We sought the biaxial strain in the (001) plane at which the band gap of Ge2Sn2Se3S (Pm) reaches 0.867 eV, within 0.020 eV, using rVV10 calculations in the unnamed plane-wave code. Runs are available at -1.5, 0, +1.5 and +3 % and at no other settings.

A calculation at -1.5 % gives a value of 0.607 eV.

An undershoot at the very first run, which used the outermost setting, leaves a single direction open. Moving one step in that direction, to +1.5 %, gives 0.868 eV.

This meets the target within the tolerance, and the search is therefore complete.